## Bi4P2Te5Se (P3m1): finding the biaxial strain in the (10-10) plane for a given in-plane stress

Problem: at which biaxial strain in the (10-10) plane does the in-plane stress of Bi4P2Te5Se (P3m1) reach 0.846 GPa, to within 0.200 GPa? This is answered by calculations with PBEsol in GPAW 26.7.0. The available settings are -2, -1, +1 and +2 %. Runs cannot be performed anywhere else.

We start at −1 % and obtain −0.826 GPa. The value so far is too low. Since more stretching needs more tensile stress, the next setting to try is +1 %, which gives 0.778 GPa. This falls within the tolerance, which ends the search.